# Screening of crystals of two elements by effective hole mass

Among 10 crystals of two elements, a crystal with an effective hole mass of 0.240 mₑ, to within 0.060 mₑ, was sought. Candidates were calculated one after another with GLLB-SC, using GPAW. Before these calculations, the structures were relaxed with r2SCAN+rVV10.

Values of the minimum direct gap for each candidate were available from earlier calculations and are listed in the following table.

| candidate | minimum direct gap (eV) |
|---|---|
| SnO (Pmn2_1) | 3.110 |
| B2Se3 (R-3c) | 1.909 |
| PbTe (Cmcm) | 1.677 |
| B2Te3 (R-3c) | 0.811 |
| WTe2 (P6_3/mmc) | 1.313 |
| AlN (P6_3/mmc) | 4.648 |
| SnSe (Pnma) | 1.446 |
| PbS (P6_3mc) | 1.072 |
| PbS (Cmcm) | 2.137 |
| MoO3 (Pnma) | 4.318 |

The choice of candidates was guided by earlier results for crystals of two elements, in which the effective hole mass was mostly larger where the minimum direct gap was larger.

The first calculation, for MoO3, yielded 1.703 mₑ. To lower the result, a candidate with a smaller minimum direct gap was selected, namely PbTe (1.677 eV). It gave 0.200 mₑ. The value agreed with the target of 0.240 mₑ, so this crystal was taken as the one sought.